**SiC (P3m1): setting the in-plane stress by biaxial strain in the (10-10) plane**

The question is which biaxial strain in the (10-10) plane brings the in-plane stress of SiC (P3m1) to -15.53 GPa, within 1.00 GPa. Calculations with EDIP in LAMMPS answer it. Runs are possible only at -3, -1.5, +1.5 and +3 %.

Run one is at +1.5 %. It gives 7.06 GPa. So far the result is too high. Since more stretching needs more tensile stress, the next setting is -1.5 %. It gave -7.63 GPa. Fitting a straight line to the last two points puts the target at about -3.1 %. The run at -3 %, the nearest option, gives -15.77 GPa. The value falls inside the tolerance. The search took three runs in all.